The question addressed here is what pressure gives SrCaHf2O6 (P4/mmm) a mean nearest-neighbour distance of 2.1668 Å, within 0.0020 Å. It is answered by a sequence of PBEsol calculations in VASP 6.6.1. Calculations are available only at the following settings: 0, 2.5, 5 and 10 GPa.

A first calculation at 0 GPa returns 2.2030 Å. So far the result is too high. It is known that pressure usually brings the atoms closer together. The search therefore moves to 2.5 GPa, which yields 2.1930 Å. From the last two runs, a linear estimate puts the target at about 9.1 GPa. Of the settings available, 10 GPa lies closest, and there the result is 2.1661 Å. This value meets the target of 2.1668 Å within the tolerance, which concludes the search.